At which biaxial strain in the (001) plane does the minimum direct gap of KHf2BiO6 (Amm2) come to 5.133 eV, within 0.020 eV? This is determined here with HSE06@PBE calculations carried out in GPAW. The crystal structures used here had been relaxed beforehand with PBE. The calculations are possible at the settings 0, +1.5, +3 and +4.5 % and at no others.

As a starting point, a run at 0 % yields 5.234 eV. With the first run at an extreme setting and its value too high, all remaining choices lay on one side. Of these, +3 % was taken next. Its result was 5.044 eV. A linear estimate from the last two points puts the target at roughly +1.6 %. The next run is therefore made at +1.5 %, the nearest available setting, and gives 5.146 eV. With this result the target of 5.133 eV is met within the tolerance, and the search ends.